### Finding a crystal with a given minimum direct gap among crystals of two elements

Which of 14 crystals of two elements has a minimum direct gap of 5.23 eV, to within 0.30 eV? Calculations with r2SCAN+D4 in VASP 6.6.1, one candidate at a time, answer this. The mean nearest-neighbour distance of each candidate is already known from earlier calculations and is listed below.

| candidate | structure | mean nearest-neighbour distance (Å) |
|---|---|---|
| RbI | rock salt | 3.6817 |
| MgBr2 | CdI2 type | 2.6684 |
| AlN | wurtzite | 1.8821 |
| MgCl2 | P-4m2 | 2.3444 |
| La2O3 | P-3m1 | 2.4302 |
| NaF | rock salt | 2.2817 |
| LuN | rock salt | 2.3561 |
| LiCl | I4/mmm | 2.4485 |
| GaAs | wurtzite | 2.4417 |
| BeO | zinc blende | 1.6416 |
| SbBr3 | C2/m | 2.8155 |
| MgO | rock salt | 2.0924 |
| Mg2C | antifluorite | 2.3396 |
| Bi2Te3 | R-3m | 3.1027 |

Among crystals of two elements, a larger mean nearest-neighbour distance has mostly gone with a smaller minimum direct gap in earlier results. We use this to choose the next candidate.

Starting with LiCl, the result is 6.65 eV.

Too high, then, so we look for a larger mean nearest-neighbour distance and pick MgBr2 (2.6684 Å). The result is 5.23 eV.

This is within tolerance. The answer is MgBr2, with a value of 5.23 eV, found after two runs.